Among 14 crystals that contain aluminium, we look for one with a formation energy of -2.9034 eV/atom ± 0.1000 eV/atom. Candidates are calculated one by one with r2SCAN in VASP. The volume per atom of each candidate is known from earlier calculations and listed below.

```
candidate            volume per atom (Å³)
LaAlCu2O4 (C2/m)                    13.79
Ti4AlPbC2 (P-6m2)                   14.73
Al2Ga2SbAs2P (Ama2)                 23.63
LaTa2AlO8 (C2)                      13.05
NbAlSiC (R3m)                       13.24
Sc2AlIn3N6 (P2/m)                   11.62
SrAl2PbO6 (R32)                     10.67
ScAl3N4 (Cm)                        11.34
Sc4AlGa2BN8 (P1)                    10.96
AlIn7Sb7As (Pm)                     33.60
Al3Ga3As2N4 (Pmm2)                  14.14
Be2AlGaIr4 (R-3m)                   12.35
Ga3AlAs4 (P3m1)                     22.81
BaTiAl2O6 (P4/mmm)                  10.27
```

Since earlier results for crystals that contain aluminium mostly pair a larger volume per atom with a higher formation energy, the search is guided by the volume per atom.

The first candidate is NbAlSiC. Its formation energy comes out as -0.2324 eV/atom. Too high, so next a crystal with a smaller volume per atom: BaTiAl2O6, at 10.27 Å³. It gives -2.8680 eV/atom. This is the crystal sought, and the search stops here after two runs.